**The density of crystals of space group P6/mmm and the search for a specified value**

This search examines 15 crystals of space group P6/mmm for a density of 11.52 g/cm³, with a tolerance of 0.40 g/cm³. Each candidate is calculated individually with PBEsol, using the unnamed code. For all candidates, the mean atomic mass is available in advance, as shown below.

```
candidate  mean atomic mass (u)
YB2                          37
MgB2                         15
MgMn6Sn6                     82
TiB2                         23
AgB2                         43
YbB2                         65
TiBe12                       12
LaRu3Si2                     83
Cs3P                        107
ScSi2                        34
Bi                          209
ZrB2                         38
Ru                          101
HfB2                         67
Li3N                          9
```

Among crystals of space group P6/mmm, a higher mean atomic mass has in earlier results mostly gone with a higher density, and the selection is guided accordingly.

1. For ScSi2, the first candidate, the density comes out as 3.40 g/cm³.
2. Since the result is too low, the search moves to a higher mean atomic mass. The candidate Cs3P, whose mean atomic mass is 107 u, gives 2.95 g/cm³.
3. For Cs3P the result departs from the target rather than approaching it. The mean atomic mass therefore cannot be the sole guide, and further candidates are examined. As the result falls short of the target, the next candidate should have a higher mean atomic mass. Bi, at 209 u, is chosen and yields 11.43 g/cm³.

The calculation for Bi gives 11.43 g/cm³, which meets the target. The search thus ends after three runs.